You want to know what strain along [010] under uniaxial stress brings the density of WMoSe2S2 (Cm) to 7.43 g/cm³, give or take 0.01 g/cm³. I find out with PBE+D3(BJ) in VASP 6.6.1. Keep in mind that the setup allows -0.8, 0, +0.8 and +1.6 % and nothing else.

Starting at 0 %, I get a value of 7.47 g/cm³. The value so far is too high. Since stretching a crystal usually lowers its density, I move to +1.6 %, which gives 7.40 g/cm³. From the last two runs, a linear estimate gives about +0.91 %. The nearest available setting is +0.8 %, and there I get 7.43 g/cm³. It falls within the tolerance, which ends the search after three runs.

I put all the runs described so far into the following table, in the order I made them.

| strain (%) | density (g/cm³) |
|---|---|
| 0 | 7.47 |
| 1.6 | 7.40 |
| 0.8 | 7.43 |